### Finding the pressure that gives TaB2 (P6/mmm) the wanted density

Goal: find the pressure at which TaB2 (P6/mmm) has a density of 12.57 g/cm³, give or take 0.02 g/cm³. Method: PBEsol in VASP 6.6.1. The runs are limited to the following settings: 0, 2, 4 and 6 GPa.

Run 1 at 0 GPa comes out at 12.39 g/cm³. Pressure raises the density. Given that the value is too low, 2 GPa is the sensible next setting, and it gives 12.47 g/cm³.

The last two runs, joined by a straight line, hit the target at roughly 4.5 GPa. 4 GPa is the nearest setting I can use, and it gives 12.54 g/cm³. The value is closer but not there yet, so 6 GPa is next. It gives 12.62 g/cm³. Between 4 GPa and 6 GPa there is no other setting, and the target of 12.57 g/cm³ sits between their results. Neither is within the tolerance. The nearer one is 4 GPa, giving 12.54 g/cm³. Drawing a straight line between the two gives about 4.8 GPa for the target.